To identify which of 9 sheets that contain chlorine reaches an effective hole mass of 0.45 mₑ within 0.10 mₑ, the effective hole mass is calculated candidate by candidate with r2SCAN as implemented in VASP 6.6.1. Earlier calculations provide the band gap for each candidate, as summarized below.

```
candidate	band gap (eV)
Zn3SiPb2Cl18	1.85
Zr4IN4Cl3	2.23
Sn2SbPCl2	1.10
PbClF	3.95
Zr8IBrN8Cl6	2.24
Sn2PNCl2	0.99
Sn2AsPCl2	1.94
YCl3	5.65
Sn2BiPCl2	0.67
```

The choice of candidates was guided by earlier results for sheets that contain chlorine, according to which those with a larger band gap mostly show a larger effective hole mass.

The search is begun with PbClF, giving 0.95 mₑ.

The result lies above the target. Accordingly, Zr8IBrN8Cl6, whose band gap of 2.24 eV is smaller, is calculated next and gives 0.50 mₑ.

The target of 0.45 mₑ is reached within the tolerance, and the search was completed after two runs with this crystal.